At which strain along [1-100] under uniaxial stress does the minimum direct gap of Sc2Ge2Te5 (P-3m1) reach 0.745 eV, within 0.009 eV? This section answers the question with optB86b-vdW calculations in VASP. Structural relaxation preceded these calculations and was performed with rVV10. Calculations are available only at 0, +1, +2 and +3 %.

The first run, at +1 %, gives 0.804 eV. The value exceeds the target, but one run alone does not reveal the direction to go. A second run at +2 % gives 0.744 eV. The run at +2 % gives 0.744 eV, which meets the target of 0.745 eV. The search took two runs.